The question: at which pressure does the density of Zr (hcp) reach 6.43 g/cm³, within 0.02 g/cm³? We answer it with PBE calculations in CP2K. Runs are possible only at 0, 1.5, 3 and 4.5 GPa.

The search begins at 1.5 GPa, where the value is 6.53 g/cm³.

We try 0 GPa next, because the value is too high and pressure raises the density. The run gives 6.43 g/cm³.

The result lies within the tolerance, so the search is over.